**Tuning the minimum direct gap of AgInTe2 (I-42d) by varying the pressure**

Here it is shown how the pressure can be found at which the minimum direct gap of AgInTe2 (I-42d) equals 0.216 eV to within 0.005 eV. Each run is a calculation with rMS-RPBEl in VASP 6.6.1. Runs are restricted to a fixed set of settings, namely 0, 0.5, 1, 1.5 and 2 GPa.

The search is started at 1 GPa, where 0.247 eV is obtained. Since the value is too high and the right direction is not yet known, a second run is made at 2 GPa. This gives 0.291 eV. From the last two runs, a straight line gives about 0.30 GPa for the target. The closest available setting, 0.5 GPa, is chosen, and 0.225 eV is found. The value has moved towards the target, but not far enough. So the setting is moved further in the same direction, to 0 GPa, where 0.202 eV is obtained. The target of 0.216 eV lies between the results for the neighbouring settings 0 GPa and 0.5 GPa, but neither result is within the tolerance. No setting meets the target. The closest is 0.5 GPa, with 0.225 eV. A straight line between the two results reaches the target at about 0.30 GPa.